## Target uniaxial stress of ZnPd (P4/mmm) and the strain along [100] under uniaxial stress that yields it

The aim is to find the strain along [100] under uniaxial stress that brings the uniaxial stress of ZnPd (P4/mmm) to −1.6 GPa, within 0.3 GPa. We answer this with PBEsol in VASP. The available settings are limited to -2, -1, +1 and +2 %.

At −2 %, the first calculation yields −3.4 GPa. The current value is too low. Since more stretching needs more tensile stress, the next run uses +1 % and gives 1.6 GPa. A linear estimate from the last two runs places the target near −0.9 %. We run the closest available setting, −1 %, and obtain −1.6 GPa. This value is within the tolerance, which ends the search.